It was to be found at which share of Mg replaced by Zn the band gap of MgO (rock salt) comes to 4.196 eV, within 0.200 eV. For this, calculations were run with HSE06@PBE in GPAW. Before these calculations, the structures were relaxed with PBEsol. The answer has to be looked for among 0, 25, 50, 75 and 100 %, since runs are possible at these settings only.

A value of 3.483 eV was obtained from the first run, at 50 %. Too low a value was obtained, and one run does not show which way to go. A second run at 75 % gave 3.011 eV. Going in the other direction, a run at 0 % was made, giving 6.523 eV.

Between 0 % and 50 % the target is passed, so the next run was placed at 25 %, which gave 4.206 eV. The target of 4.196 eV is met within the tolerance, so no further runs were needed. Exactly 4.196 eV would be obtained at about 25.3 %, as estimated by interpolation between the runs.